Among 13 point defects in crystals that contain scandium, the question is which has a defect formation energy of 2.81 eV, within 0.20 eV. To answer it, candidates are calculated in turn with MACE-MPA-0 in MACE 0.3.16.

For each candidate, the outward shift of the neighbours is already known from previous calculations:

```json
[
  {"candidate": "Sc2AlN3", "crystal structure": "Cmcm", "defect": "Sc-on-Al antisite, cell of 24 atoms", "mean outward shift of neighbours (Å)": 0.06},
  {"candidate": "YSc3Al2N6", "crystal structure": "P3m1", "defect": "N vacancy (site 5 of 6), cell of 47 atoms", "mean outward shift of neighbours (Å)": 0.09},
  {"candidate": "Sc3GaInN5", "crystal structure": "Cm", "defect": "Sc vacancy (site 3 of 3), cell of 29 atoms", "mean outward shift of neighbours (Å)": 0.16},
  {"candidate": "ScAl2InN4", "crystal structure": "P3m1", "defect": "Sc vacancy, cell of 31 atoms", "mean outward shift of neighbours (Å)": 0.10},
  {"candidate": "ScBAs2", "crystal structure": "Cm", "defect": "Sc vacancy (12-fold site), cell of 35 atoms", "mean outward shift of neighbours (Å)": 0.06},
  {"candidate": "ScGaN2", "crystal structure": "R-3m", "defect": "Sc vacancy, cell of 27 atoms", "mean outward shift of neighbours (Å)": 0.14},
  {"candidate": "Sc4Se3S3", "crystal structure": "–", "defect": "Sc vacancy (site 2 of 2), sheet, cell of 19 atoms", "mean outward shift of neighbours (Å)": 0.36},
  {"candidate": "ScAlCO", "crystal structure": "P6_3mc", "defect": "C vacancy, cell of 31 atoms", "mean outward shift of neighbours (Å)": -0.05},
  {"candidate": "MgSc2Se4", "crystal structure": "spinel", "defect": "Sc vacancy, cell of 27 atoms", "mean outward shift of neighbours (Å)": 0.19},
  {"candidate": "YScInN3", "crystal structure": "P3m1", "defect": "Y vacancy, cell of 23 atoms", "mean outward shift of neighbours (Å)": 0.11},
  {"candidate": "Sc2Te2Se", "crystal structure": "P-6m2", "defect": "Sc vacancy (3-fold site), cell of 34 atoms", "mean outward shift of neighbours (Å)": -0.20},
  {"candidate": "Y2ScAlN4", "crystal structure": "R-3m", "defect": "Al-on-Sc antisite, cell of 32 atoms", "mean outward shift of neighbours (Å)": -0.05},
  {"candidate": "Sc2MnSe4", "crystal structure": "spinel", "defect": "Sc vacancy, cell of 27 atoms", "mean outward shift of neighbours (Å)": 0.01}
]
```

To choose among the candidates, we use what earlier results for point defects in crystals that contain scandium show: a larger outward shift of the neighbours mostly comes with a higher defect formation energy.

The search starts with the N vacancy in YSc3Al2N6, which gives 3.54 eV. Since the result lies above the target, we turn to a crystal with a smaller outward shift of the neighbours. This is the Sc vacancy in ScBAs2, at 0.06 Å, and it gives 2.94 eV. With this result the search is complete, and this is the crystal that was looked for.